The question is at which thickness of a film with (010) faces the band gap of TaNbO5 (P2_1/m) reaches 2.75 eV, within 0.03 eV. It is answered by calculations with PBE in CP2K 2026.2. All calculations use structures relaxed beforehand with PBEsol. At settings other than 3.8, 5.7, 7.7 and 9.6 Å, no runs could be done.

A first run is made at 7.7 Å. It gives 2.43 eV. This value is too low. Since a single run does not indicate in which direction to proceed, a second run is made at 9.6 Å. It gives 2.06 eV. The result moved away from the target. A run on the other side, at 5.7 Å, yields 2.46 eV. The last step went in the right direction but not far enough. The next run is at 3.8 Å, further along, and gives 2.76 eV. With this value the tolerance is met, and the search is complete.